Among 12 crystals of space group P6_3/mmc that contain arsenic, we look for a density of 5.1 g/cm³ within 0.2 g/cm³, computing each candidate with PBE in VASP.

The mean atomic mass is already known for every candidate. The table lists it:

```
candidate,mean atomic mass (u)
Ir2As,153.1
SnAsTe3,115.3
AlAs,51.0
KAlAs3,58.2
TaAs,127.9
AlAs3,62.9
CaIn2As2,83.9
GaAs,72.3
B5As2,29.1
Al3As,39.0
Sn3As,107.8
Si3As,39.8
```

For crystals of space group P6_3/mmc that contain arsenic, earlier results link a higher mean atomic mass with a higher density in most cases. The next choice relies on this.

We start with KAlAs3. The calculation gives 4.0 g/cm³. Too low. Next comes GaAs, with a higher mean atomic mass of 72.3 u. We obtain 5.1 g/cm³. This crystal is the one the search looks for, and the search ends after two runs.